Candidates: 16 crystals that contain tin. Wanted: an effective hole mass of 1.040 mₑ, allowing 0.100 mₑ. Each is calculated in turn with PBEsol in VASP. The candidates and their band gaps, known from earlier runs:

```
candidate,structure,band gap (eV)
Ca2TiSnO6,Amm2,2.6
MgZnSnSe4,Ama2,1.1
HfSiSnO6,P1,3.2
Hf3Sn3N8,Imm2,1.1
PtSnS4,P-4m2,1.3
Ga4SnO8,C2/m,2.1
TaCoSn,half-Heusler,1.1
HfSiSn2O8,Immm,2.0
MgSnPb3S5,I4mm,0.4
Hf4Ni4GeSn3,P-43m,0.4
Cs2SnBr3Cl3,R3m,1.8
Si3Sn3N8,Imm2,1.5
Sr3TiSnO7,I4mm,1.9
SrSnS3,Pnma,0.7
Zr2HfSnO8,Amm2,2.9
Hf3Si2Ge2SnO16,Pmm2,1.7
```

In earlier results for crystals that contain tin, a larger effective hole mass was mostly found together with a larger band gap. This steers the choice.

The first crystal calculated is PtSnS4, giving 0.927 mₑ. The value is too low, so the next pick has a larger band gap. Si3Sn3N8, with 1.5 eV, gives 0.723 mₑ. This went the wrong way. Si3Sn3N8 does not follow the rule, so there is more to it than the band gap. Search continues. Result below target. Next candidate Cs2SnBr3Cl3, whose band gap of 1.8 eV is larger. It gives 1.065 mₑ. This is the crystal sought (target 1.040 mₑ). Search stopped after three runs.